The biaxial strain in the (010) plane at which the mean nearest-neighbour distance of Sc2AlGaSiO8 (Cm) reaches 1.8526 Å, within 0.0010 Å, was determined from PET-MAD-S 1.6 calculations performed with UPET. Runs can be performed only at the settings -1, 0, +1 and +2 %, and no intermediate values are accessible.

A value of 1.8616 Å resulted from the initial run at 0 %. The value obtained so far was too high. Since stretching a crystal usually moves its atoms apart, the search moved to -1 %, which gave 1.8527 Å. Agreement within the tolerance was thereby reached after two runs, and the search was ended.